Which biaxial strain in the (001) plane gives Si3Ge2SnC2 (Cm) a volume per atom of 17.249 Å³, within 0.020 Å³? To find out, we calculate the volume per atom with PBE in SIESTA at several settings. We can carry out runs at -1, -0.5, 0, +0.5 and +1 % and at no other settings.

Our first calculation is made at 0 %. It gives 17.133 Å³. So far the value is too low. Physics gives a clear hint here: stretching a crystal usually gives it more volume. Following that hint, we move to +1 % and obtain 17.360 Å³. The last two points, joined by a straight line, reach the target at about +0.51 %. At +0.5 %, the nearest setting, the result is 17.244 Å³. The search is finished, since this value is close enough to 17.249 Å³. It took three runs.